We determine the biaxial strain in the (001) plane for which the minimum direct gap of CdSiP2 (I-42d) comes to 1.47 eV, within 0.01 eV, by a sequence of calculations with r2SCAN in the unnamed code. At settings other than -1.5, -0.75, 0, +0.75 and +1.5 %, no runs could be done.

The calculation at 0 % serves as a starting point and gives 1.60 eV. As the value is too high and its dependence on the setting is not yet known, a second calculation is performed at +0.75 %. It yields 1.53 eV.

Drawing a straight line through the two most recent results gives an estimate of about +1.39 %. At the nearest available setting, +1.5 %, the value is 1.47 eV. The result therefore agrees with the target of 1.47 eV within the tolerance, and no further run is needed.